The goal here is to find, among 15 crystals of three elements, a crystal with a band gap of 3.7 eV, within 0.2 eV. Each candidate is calculated separately with HSE06@PBE in GPAW 26.7.0. Before these calculations, the structures had been relaxed with another method, r2SCAN. The table below lists the mean atomic mass of each candidate, which is already known.

```json
[
  {"candidate": "Al4CO4", "structure": "Cmc2_1", "mean atomic mass (u)": 20},
  {"candidate": "NaLi3I4", "structure": "Pm-3m", "mean atomic mass (u)": 69},
  {"candidate": "SrCaS2", "structure": "P4/mmm", "mean atomic mass (u)": 48},
  {"candidate": "Ag2CO3", "structure": "P2_1/m", "mean atomic mass (u)": 46},
  {"candidate": "Al2SiO5", "structure": "C2/c", "mean atomic mass (u)": 20},
  {"candidate": "Mg3Al2S6", "structure": "R3", "mean atomic mass (u)": 29},
  {"candidate": "Cs2HfI6", "structure": "Fm-3m", "mean atomic mass (u)": 134},
  {"candidate": "Li3BrO", "structure": "Pm-3m", "mean atomic mass (u)": 23},
  {"candidate": "Al2HgTe4", "structure": "I-4", "mean atomic mass (u)": 109},
  {"candidate": "AuSi2N3", "structure": "Cmc2_1", "mean atomic mass (u)": 49},
  {"candidate": "Cd2TeSe", "structure": "C222", "mean atomic mass (u)": 108},
  {"candidate": "KMgBi", "structure": "P4/nmm", "mean atomic mass (u)": 91},
  {"candidate": "Zn5SeS4", "structure": "Cm", "mean atomic mass (u)": 53},
  {"candidate": "In2Si2O7", "structure": "Fd-3m", "mean atomic mass (u)": 36},
  {"candidate": "Si4Ge5Sn", "structure": "Cm", "mean atomic mass (u)": 59}
]
```

We can narrow the search with a trend seen in earlier results for crystals of three elements: those with a higher mean atomic mass mostly have a smaller band gap.

The search starts with Cd2TeSe, which gives 1.2 eV.

The value falls short of the target, so we go to a lower mean atomic mass. For Si4Ge5Sn (mean atomic mass 59 u), the result is 0.9 eV.

Against the rule of thumb, Si4Ge5Sn took us further from the target. The mean atomic mass is clearly not the only factor, so the search continues. Since the result is below the target, we look for a lower mean atomic mass. Al4CO4, at 20 u, gives 5.1 eV.

The linear estimate from the last two results is a mean atomic mass of about 33 u. The closest remaining candidate is In2Si2O7, with 36 u, and it yields 3.7 eV.

This crystal is the one we were looking for, so the search ends after four runs.